# The search for a given elastic constant C11 among crystals of space group Fm-3m

The question considered here is which of 13 crystals of space group Fm-3m reaches an elastic constant C11 of 340 GPa to within 10 GPa. Calculations in SIESTA with LDA address it, candidate by candidate.

Previous calculations have established the formation energy of each candidate. The table below presents these values.

```
candidate	formation energy (eV/atom)
Sr2VAlO6	-3.38
Sr2CaMoO6	-3.13
KBa2BrO6	-1.85
TiSnCl6	-1.51
TiSnPb2O6	-2.28
TiSnF6	-3.23
Ba2NaBrO6	-1.90
Cs2CdPbI6	-1.40
Ba2TiPbO6	-2.88
Ba2CaMoO6	-3.22
Cs2CdPbF6	-2.79
TiSnBr6	-1.24
TiSnH6	0.23
```

As earlier results for crystals of space group Fm-3m show, those with a higher formation energy mostly have a lower elastic constant C11, and this relationship informs the order in which candidates are examined. The first candidate is TiSnCl6, with an elastic constant C11 of 96 GPa. Since the result falls short of the target, the next candidate is chosen with a lower formation energy. This is Sr2VAlO6, with a formation energy of -3.38 eV/atom, and its calculation yields 343 GPa. With this result, the crystal sought has been found, the target of 340 GPa having been met after two runs.